Selection by band gap among crystals that contain tin

Among 13 crystals that contain tin, one with a band gap of 0.30 eV, within 0.07 eV, is sought. Candidates are calculated one at a time with PBE in the unnamed code. Earlier calculations provide the mean nearest-neighbour distance of every candidate, listed below.

| candidate | structure | mean nearest-neighbour distance (Å) |
|---|---|---|
| Ni3Pd3Sn2 | Pm | 2.6689 |
| Ge2Sn2TeO | P4mm | 2.7434 |
| Nb2VSn | Ama2 | 2.6470 |
| CuAgSn8 | C222 | 2.8170 |
| CdHgSn2PbS5 | I4mm | 2.7288 |
| ZnSnBi2O6 | Cm | 2.0388 |
| K2SnBr6 | P4/mnc | 2.8417 |
| SnSeS | Imma | 2.6563 |
| ZrSn3O8 | P2 | 2.0610 |
| BeSnP2 | I-42d | 2.2828 |
| ZnSnSeS | P3m1 | 2.5239 |
| ZrSnS4 | Imma | 2.5761 |
| MnSn2 | Fddd | 2.7863 |

In earlier results for crystals that contain tin, the band gap is mostly smaller where the mean nearest-neighbour distance is larger. Candidates are chosen accordingly. For Ge2Sn2TeO, the first candidate, the band gap is 0.00 eV. Too low. Next is Nb2VSn, whose mean nearest-neighbour distance is smaller at 2.6470 Å, giving 0.00 eV. The result is too low, so ZnSnSeS follows, with a smaller mean nearest-neighbour distance of 2.5239 Å. It yields 1.17 eV. A linear estimate from the last two results places the target near a mean nearest-neighbour distance of 2.6154 Å. The closest remaining candidate is ZrSnS4, at 2.5761 Å, giving 0.29 eV. The value falls inside the tolerance, so the search stops with this crystal.